## Finding a crystal with a target minimum direct gap among films with (110) faces that contain nitrogen

The task is to pick out, from 15 films with (110) faces that contain nitrogen, one that has a minimum direct gap of 1.349 eV within 0.100 eV. We calculate the minimum direct gap for a single candidate at a time with PBEsol, run in Quantum ESPRESSO 7.5.

The table below lists the mean nearest-neighbour distance of all candidates, taken from calculations done earlier.

```json
[
  {"candidate": "BN(110)", "crystal structure": "zinc blende", "film": "7.6 Å", "mean nearest-neighbour distance (Å)": 1.510},
  {"candidate": "GaAlN2(110)", "crystal structure": "P4/mmm", "film": "6.2 Å", "mean nearest-neighbour distance (Å)": 2.041},
  {"candidate": "ScAlGaN3(110)", "crystal structure": "I4mm", "film": "4.3 Å", "mean nearest-neighbour distance (Å)": 2.031},
  {"candidate": "Mg3BN3(110)", "crystal structure": "P4/mmm", "film": "6.5 Å", "mean nearest-neighbour distance (Å)": 1.749},
  {"candidate": "GaN(110)", "crystal structure": "–", "film": "11 Å, Ga at the surface", "mean nearest-neighbour distance (Å)": 1.913},
  {"candidate": "TaNO(110)", "crystal structure": "P2_1/c", "film": "3.5 Å", "mean nearest-neighbour distance (Å)": 1.920},
  {"candidate": "YSc4N5(110)", "crystal structure": "I4/m", "film": "15.3 Å", "mean nearest-neighbour distance (Å)": 2.150},
  {"candidate": "Sc3AlInN5(110)", "crystal structure": "I4mm", "film": "4.4 Å", "mean nearest-neighbour distance (Å)": 2.083},
  {"candidate": "Sc3InN4(110)", "crystal structure": "P4/mmm", "film": "9.0 Å", "mean nearest-neighbour distance (Å)": 2.188},
  {"candidate": "ZrNF(110)", "crystal structure": "half-Heusler", "film": "7.3 Å", "mean nearest-neighbour distance (Å)": 2.082},
  {"candidate": "In2PN(110)", "crystal structure": "–", "film": "8 Å, N at the surface", "mean nearest-neighbour distance (Å)": 2.253},
  {"candidate": "Si2N2O(110)", "crystal structure": "Cmc2_1", "film": "4.7 Å", "mean nearest-neighbour distance (Å)": 1.637},
  {"candidate": "InAlN2(110)", "crystal structure": "P4/mmm", "film": "6.6 Å", "mean nearest-neighbour distance (Å)": 2.091},
  {"candidate": "CdCN2(110)", "crystal structure": "I-42d", "film": "3.4 Å", "mean nearest-neighbour distance (Å)": 1.436},
  {"candidate": "YScInN3(110)", "crystal structure": "I4mm", "film": "7.0 Å", "mean nearest-neighbour distance (Å)": 2.234}
]
```

Earlier results for films with (110) faces that contain nitrogen show that those with a larger mean nearest-neighbour distance mostly have a smaller minimum direct gap, and we can use this to guide our choice. To get started, we calculate YScInN3(110) and obtain 0.881 eV. To bring the value up toward the target, we pick a crystal with a smaller mean nearest-neighbour distance, namely YSc4N5(110) with 2.150 Å. It yields 0.288 eV. Contrary to the rule, YSc4N5(110) takes us further from the target. Clearly the mean nearest-neighbour distance alone does not decide the outcome, so we carry on. Since the result is too low, the next candidate should have a smaller mean nearest-neighbour distance. TaNO(110), at 1.920 Å, gives 1.788 eV. From a linear estimate based on the last two results, the target lies at a mean nearest-neighbour distance of about 1.987 Å. Among those left, ScAlGaN3(110) is nearest (2.031 Å) and gives 1.296 eV. This crystal therefore meets the target of 1.349 eV within the tolerance, and the search stops after four runs.